At what biaxial strain in the (0001) plane does the mean nearest-neighbour distance of Ga4Se3S (P3m1) come to 2.422 Å, within 0.002 Å? This is answered by calculations with PBE+D3(BJ), carried out in VASP 6.6.1. The settings covered by the runs are -2, -1, 0, +1 and +2 %. No other settings can be checked with this data.

Starting at +2 %, the calculation gives 2.451 Å. So far the value is too high. It is known that stretching a crystal usually moves its atoms apart. This points to 0 % as the next setting, and the run there gives 2.436 Å. Drawing a straight line through the last two results puts the target near −1.9 %. The closest setting that can be used is −2 %, and it gives 2.421 Å. This is within the tolerance, and the search ends after three runs.

For reference, every run mentioned so far is collected in the following table in the order it was carried out.

| strain (%) | mean nearest-neighbour distance (Å) |
|---|---|
| 2 | 2.451 |
| 0 | 2.436 |
| −2 | 2.421 |